The task is to find which of 9 crystals of space group C2 that contain nitrogen has a formation energy of −1.66 eV/atom, within 0.07 eV/atom. The formation energy is calculated for one candidate at a time, with PBEsol in SIESTA 5.4.2.

For reference, the table lists the volume per atom of each candidate, taken from earlier calculations.

```
candidate     volume per atom (Å³)
Al5Sb2AsN2                    18.6
Y2Sc2AlInN6                   12.2
TaNb7C4N4                     11.0
Ga5Sb2AsN2                    19.3
In5Sb2AsN2                    24.4
ZrHfTi2Nb2N6                  10.6
HfNbN2                        11.0
TaNbN2                        10.7
B5Sb2AsN2                     11.6
```

Among crystals of space group C2 that contain nitrogen, a larger volume per atom has mostly gone together with a higher formation energy in earlier results. This trend, which we apply only within crystals of space group C2 that contain nitrogen, guides our choice. The first candidate is ZrHfTi2Nb2N6, whose formation energy comes out at −1.94 eV/atom. The value is too low. A larger volume per atom should help, so we take Y2Sc2AlInN6, whose volume per atom is 12.2 Å³, and obtain −1.62 eV/atom. This is the crystal we were looking for, so the search ends here after two runs.